There are 12 crystals that contain carbon to choose from. We want one with an elastic constant C11 of 324.78 GPa, give or take 20.00 GPa. We calculate one candidate at a time with PBEsol in the unnamed plane-wave code. Below is the formation energy of each candidate. These numbers are from earlier calculations.

```
candidate  structure  formation energy (eV/atom)
Y6Al2C         Fm-3m                       −0.35
HfNbC            R3m                       −0.59
Ti2MoCN2        P3m1                       −1.20
SiPbC2          P3m1                        0.86
NbMo2CN2        P3m1                       −0.64
AlWAsC          P3m1                        0.35
Hf2TiC2N        P3m1                       −1.29
HfMoSi2C4       P3m1                        0.09
NbAlMoC        P-6m2                       −0.41
NbW2CN2        P-6m2                       −0.70
Ta2NbCN2       P-6m2                       −1.01
Ta2C           P-31m                       −0.62
```

For crystals that contain carbon, earlier results show that the formation energy and the elastic constant C11 mostly move in opposite ways. So a higher formation energy points to a lower elastic constant C11. I chose candidates with this in mind.

The first candidate is NbAlMoC. Its elastic constant C11 comes out as 347.93 GPa.

Since the result is too high, we look for a higher formation energy. HfMoSi2C4 has 0.09 eV/atom. Its result is 305.85 GPa.

This result is within the tolerance, so the search is over. This is the crystal we wanted.